### Ga6As5P (P3m1): adjusting the biaxial strain in the (10-10) plane to reach a given volume per atom

The task is to find the biaxial strain in the (10-10) plane at which Ga6As5P (P3m1) has a volume per atom of 22.22 Å³, to within 0.08 Å³, using calculations with PBEsol in VASP 6.6.1. Only -2.4, -1.2, 0, +1.2 and +2.4 % are available as settings for the runs, and any answer must be chosen from among them.

The first calculation, at +2.4 %, yields 23.00 Å³. Since the value is too high and stretching a crystal usually gives it more volume, there is no need to test settings on the other side. The next run, at +1.2 %, produces 22.60 Å³.

A linear estimate from the last two runs puts the target at roughly +0.1 %. The nearest setting available is 0 %, which gives 22.21 Å³. Since the value now falls within the tolerance, no further runs are needed, and the search finishes after three runs.